Which of 11 crystals of space group Pm that contain selenium has a density of 8.25 g/cm³, within 0.10 g/cm³? The density is calculated with SevenNet-0 in SevenNet, one candidate at a time.

For every candidate, the mean atomic mass is known in advance, as listed here.

```
candidate      mean atomic mass (u)
Cd4Hg4SeS7                     97.2
Hg4Se3S                       133.9
Mg4Te2SeS                      57.9
Cd4TeSeS2                      90.0
ScBiSb2Te4Se2                 116.6
Sc3GaTe5Se                     92.2
Mg2Hg2Te3Se                   113.9
PtPb3Te2Se2                   153.7
Zn4Te2SeS                      78.5
ZnCd3Se2S2                     78.1
Zn2Hg2Te3Se                   124.2
```

Earlier results for crystals of space group Pm that contain selenium show that a higher mean atomic mass mostly comes with a higher density. This trend guides the choice of candidates.

The first candidate is Sc3GaTe5Se, with a calculated density of 4.98 g/cm³. The result is too low. The next candidate, PtPb3Te2Se2, has a higher mean atomic mass (153.7 u) and gives 8.29 g/cm³. This lies inside the tolerance, which identifies this crystal as the one sought.